The task is to find which of 10 films with (11-20) faces has a surface energy of 0.946 J/m², within 0.050 J/m². The surface energy is calculated for one candidate at a time with MACE-MPA-0+D3(BJ) in MACE 0.3.16.

For each candidate, the mean nearest-neighbour distance is already available from earlier calculations. The values are as follows.

| candidate | crystal structure | film | mean nearest-neighbour distance (Å) |
|---|---|---|---|
| InGaZnO4(11-20) | R3m | 8.2 Å | 1.97 |
| CdHgSeS(11-20) | R3m | 8.5 Å | 2.54 |
| Al3As2P(11-20) | P3m1 | 8.0 Å | 2.38 |
| ScInO3(11-20) | P3m1 | 11.8 Å | 2.09 |
| Rb2LiFeF6(11-20) | P-3m1 | 6.1 Å | 2.09 |
| InN(11-20) | wurtzite | 5.3 Å | 2.12 |
| AlInAs2(11-20) | P3m1 | 8.3 Å | 2.50 |
| ScGaN2(11-20) | P3m1 | 10.2 Å | 1.94 |
| MgHgTeSe(11-20) | R3m | 6.7 Å | 2.64 |
| MgZnO2(11-20) | R-3m | 6.0 Å | 2.02 |

To choose the next candidate, the workflow relies on earlier results for films with (11-20) faces: in these, a larger mean nearest-neighbour distance mostly comes with a lower surface energy. First up is ScInO3(11-20), with a result of 1.492 J/m². The result is above the target. We move to a crystal with a larger mean nearest-neighbour distance, Al3As2P(11-20) at 2.38 Å, and obtain 0.920 J/m². This crystal therefore meets the target of 0.946 J/m², and the search is complete after two runs.